The target is a work function of 4.374 eV, within 0.050 eV, among 9 films that contain tantalum. Each candidate's work function is calculated in turn with r2SCAN in GPAW. Earlier calculations already give the mean nearest-neighbour distance of every candidate. They are listed below.

| candidate | crystal structure | film | mean nearest-neighbour distance (Å) |
|---|---|---|---|
| TaTe4(100) | P4/mcc | 6.6 Å | 2.8518 |
| Hf2TaC3(010) | Immm | 9.1 Å | 2.2155 |
| TaNbC(11-20) | P3m1 | 4.7 Å | 2.0947 |
| TaC(001) | rock salt | 6.7 Å | 2.1595 |
| HfTa2Ge6(001) | C222 | 13.7 Å | 2.6668 |
| TaNb2Al9(001) | Immm | 17.2 Å | 2.6994 |
| TaVRu2(110) | P4/mmm | 10.3 Å | 2.5720 |
| HfTa2Si6(001) | C222 | 13.3 Å | 2.5800 |
| TaP(110) | I4_1md | 5.9 Å | 2.4599 |

Earlier results for films that contain tantalum point to a rule that holds for most of them: a larger mean nearest-neighbour distance goes with a larger work function. The candidates were picked on that basis.

The first candidate is TaNbC(11-20), with a work function of 3.464 eV. Below the target. HfTa2Si6(001) has a larger mean nearest-neighbour distance, 2.5800 Å, and gives 4.153 eV. A straight line through the last two results puts the target at a mean nearest-neighbour distance of about 2.7357 Å. Of those left, TaNb2Al9(001) comes nearest (2.6994 Å), and it gives 4.357 eV. That meets the target of 4.374 eV, and the search stops after three runs.